**Targeting a specified volume per atom in Zn2CdS3 (P3m1) through control of biaxial strain in the (11-20) plane**

The aim is to find the biaxial strain in the (11-20) plane at which the volume per atom of Zn2CdS3 (P3m1) reaches 20.996 Å³, within 0.030 Å³. This is determined by a series of PBEsol calculations in VASP 6.6.1. Within this study, a crystal can be evaluated at 0, +0.8, +1.6 and +2.4 % only.

The initial setting is +2.4 %. This gives 21.585 Å³. So far the value is too high. It is known that stretching a crystal usually gives it more volume. The search therefore moves to +0.8 %, and the result is 21.181 Å³. A linear estimate from the last two runs places the target near +0.07 %. The closest setting available is 0 %, which yields 20.990 Å³. This is within the tolerance around the target, and no further runs are needed. The search required three runs in total.